Strain along [001] under uniaxial stress needed for a target density of Ba2GeO4 (I4/mmm)

Aim: find the strain along [001] under uniaxial stress at which the density of Ba2GeO4 (I4/mmm) reaches 6.619 g/cm³, within 0.005 g/cm³. Calculations with PBEsol in the unnamed code answer this. The choice of setting is limited to -1, 0, +1 and +2 %.

The search starts at 0 %. The result is 6.682 g/cm³. The value so far is too high. Since stretching a crystal usually lowers its density, the next setting is +1 %. It gives 6.651 g/cm³. From the last two runs, a straight line puts the target at about +2.0 %. At +2 %, the closest setting, the run gives 6.618 g/cm³. This lies within the tolerance. The search is complete after three runs.